Here we search for the pressure that gives W (bcc) a lattice parameter a of 3.1735 Å, with a tolerance of 0.0010 Å, by running SevenNet-l3i5 calculations in SevenNet. Runs are available at 0, 2.5, 5 and 7.5 GPa and at no other settings.

Our starting point is 2.5 GPa, which gives 3.1809 Å.

It helps to recall that pressure usually shortens the lattice parameters. With the value too high, this points us toward 7.5 GPa, which gives 3.1655 Å.

The straight line through our last two points crosses the target near 4.9 GPa. Running at 5 GPa, the closest setting, gives 3.1731 Å.

This result is close enough to the target, so the search stops after three runs.